Screening crystals of space group P31m for a target transverse speed of sound

I want to find which of the 11 crystals of space group P31m reaches a transverse speed of sound of 2.690 km/s, within 0.050 km/s. To answer this I calculate one candidate at a time with PBE in the unnamed plane-wave code.

I start from the mean atomic mass, which is available for all candidates:

| candidate | mean atomic mass (u) |
|---|---|
| Al2GaIn3As3P3 | 65 |
| Al5GaAs6 | 55 |
| Zn3Cd3TeSe3S2 | 80 |
| Cd6TeSe2S3 | 88 |
| Al3In3SbAs3P2 | 69 |
| Zn3Hg3TeSe3S2 | 102 |
| Zn3Hg3Te2Se3S | 110 |
| Mg2Zn3CdO6 | 38 |
| Mg6Te2SeS3 | 48 |
| Cd6Te2SeS3 | 92 |
| Zn6Te2SeS3 | 69 |

Earlier results for crystals of space group P31m show that those with a higher mean atomic mass mostly have a lower transverse speed of sound. This relation guides the choice among the candidates.

The first candidate is Zn3Hg3TeSe3S2, with a transverse speed of sound of 1.692 km/s. Below the target, so next comes Al5GaAs6, whose mean atomic mass is lower at 55 u. It gives 3.178 km/s. Since the result is above the target, I picked a crystal with a higher mean atomic mass: Zn3Cd3TeSe3S2, at 80 u. It gives 1.959 km/s. From the last two runs, a straight line reaches the target at a mean atomic mass of about 65 u. I took Al2GaIn3As3P3 (65 u), the nearest one left, and got 2.764 km/s. That is too high, so the next candidate should have a higher mean atomic mass. I chose Al3In3SbAs3P2, whose mean atomic mass is 69 u. It gives 2.661 km/s. This is the crystal I was looking for, so the search ends here.